Task: find the biaxial strain in the (0001) plane at which the volume per atom of Nb6C5N (P-31m) reached 10.69 Å³, within 0.01 Å³. Calculations were run with PET-OMAD-S in UPET 0.3.1. Only the settings -1.5, -1, -0.5 and 0 % were available for runs.

Started at 0 %. Result: 10.85 Å³. The value so far was too high. Since stretching a crystal usually gives it more volume, the next run used −0.5 %, on the side this pointed to, and gave 10.77 Å³. Fitting a straight line to the last two runs gave about −1.00 %. The closest setting on hand, −1 %, was run next and gave 10.69 Å³. The search ended here, since the result was inside the tolerance. Total: three runs.